Target: a mean nearest-neighbour distance of 2.5713 Å (within 0.0100 Å) among 12 crystals that contain iridium. Candidates are calculated one at a time with PET-OMat-S using UPET.

Candidates listed with their known mean atomic mass:

| candidate | structure | mean atomic mass (u) |
|---|---|---|
| Co5Ir5Ru2 | P3m1 | 121.49 |
| Mg2CoIr5B2 | P4/mbm | 109.03 |
| TaNbIr4Mo2Si4 | Pm | 112.25 |
| Ti2AlCo2Ir | Amm2 | 72.13 |
| FeIr2Sn | Heusler | 139.75 |
| NiIr2RuSi8 | Cm | 64.07 |
| PdIrGe2 | P2_1/c | 110.97 |
| CoIr2Sn3 | Cmmm | 133.25 |
| NiIrRu2 | P2/m | 113.26 |
| NiPd2IrGe2 | P-4m2 | 101.50 |
| Co2NiIr | Pmm2 | 92.19 |
| GdIr3 | R-3m | 183.48 |

Within crystals that contain iridium, earlier data link a higher mean atomic mass with a larger mean nearest-neighbour distance in most cases. This guides the choice, and the rule is not applied beyond crystals that contain iridium.

TaNbIr4Mo2Si4 comes first and gives 2.4590 Å. This is too low, so a crystal with a higher mean atomic mass is next: FeIr2Sn, with 139.75 u. It gives 2.7283 Å. A linear estimate through the last two points gives a mean atomic mass of about 123.72 u, so Co5Ir5Ru2, at 121.49 u, is next. It yields 2.5576 Å. The next candidate, CoIr2Sn3, has a higher mean atomic mass of 133.25 u and gives 2.6950 Å. The search did not find the wanted crystal. Its mean atomic mass should fall between 121.49 u and 133.25 u, going by the rule followed and the results from four runs. No candidate left untried lies in that interval. The closest result was for Co5Ir5Ru2, with 2.5576 Å.